The goal is a volume per atom of 13.872 Å³ for SrCd3F8 (Pm-3m), within 0.050 Å³. The setting varied is the pressure. Calculations use PW91 in SIESTA. Runs are possible only at the following settings: 0, 2, 4, 6 and 8 GPa.

The first run is at 0 GPa. It gives 14.395 Å³.

The value so far is too high. Since pressure lowers the volume per atom, the next setting is taken from the side this points to. That setting is 4 GPa. It gives 13.843 Å³.

The target of 13.872 Å³ is reached within the tolerance. The search stops after two runs.

Interpolation gives about 3.79 GPa as the setting for exactly 13.872 Å³.